Among 8 crystals that contain nitrogen, one with an effective electron mass of 0.493 mₑ, within 0.010 mₑ, was to be found. Candidates were calculated one at a time with AM05 in SIESTA.

For each candidate the band gap was known beforehand from earlier calculations, as shown in the following table.

| candidate | structure | band gap (eV) |
|---|---|---|
| GaBN2 | P-4m2 | 3.06 |
| AlGa2N3 | Cm | 2.59 |
| AlBN2 | P3m1 | 4.06 |
| GaBN2 | P3m1 | 3.40 |
| InBN2 | P3m1 | 0.79 |
| GeSn2N4 | P2_1/m | 0.31 |
| Y2Sc2InN5 | R3m | 0.51 |
| YAlN2 | P3m1 | 1.95 |

The candidates were chosen with the help of earlier results for crystals that contain nitrogen, in which a larger band gap mostly goes together with a larger effective electron mass.

The first candidate taken was GeSn2N4, and its effective electron mass came out as 0.108 mₑ.

To bring the result up, AlBN2 was taken next, as its band gap of 4.06 eV is larger. It gave 0.494 mₑ.

This crystal is therefore the one that was looked for, and the search was ended there.